### Determination of the biaxial strain in the (001) plane that sets the strain normal to the plane of WMoO6 (Amm2)

Target: a strain normal to the plane of -1.39 % for WMoO6 (Amm2), within 0.20 %. Parameter: biaxial strain in the (001) plane. Method: PBEsol in the unnamed plane-wave code. Permitted settings for the runs: -1.6, -0.8, +0.8 and +1.6 %.

At +0.8 %, the calculated value is -0.76 %. So far the value is too high. It is known that a crystal that is stretched in a plane usually gets thinner across it. The next setting is therefore +1.6 %, which gives -1.48 %. The deviation from the target is within the tolerance, which ends the search. For exactly -1.39 %, interpolation between the runs gives a setting of about +1.500 %.